We look for the biaxial strain in the (010) plane that brings the density of HfTi3O8 (Cmmm) to 5.45 g/cm³, within 0.01 g/cm³, calculating each setting with CHGNet 0.3.0 in the chgnet package. We can only run the calculations at -1.5, -0.75, 0, +0.75 and +1.5 %.

Run one is at 0 %. It gives 5.58 g/cm³. So far the result is too high. We know that stretching a crystal usually lowers its density, so the next run uses +1.5 %. It gives 5.45 g/cm³. This is within the tolerance, so the search ends here.